This section determines, by HSE06@PBE calculations in GPAW, the shear strain between [11-20] and [1-100] for which the band gap of Zn6CdHgS8 (P3m1) is 1.760 eV, within 0.006 eV. These calculations used structures relaxed in advance with PBEsol. The admissible settings for a run are limited to 0, +2.25, +4.5 and +6.75 %.

The initial run is made at 0 % and gives 1.839 eV. At the limit of the range the value obtained was higher than required. The search therefore moves inward to +2.25 %, for which the calculation gives 1.799 eV. The straight line through the two most recent points crosses the target at about +4.4 %. A run at +4.5 %, the nearest available setting, gives 1.757 eV. As this is within the tolerance of the target value, no further runs were made. The search required three runs.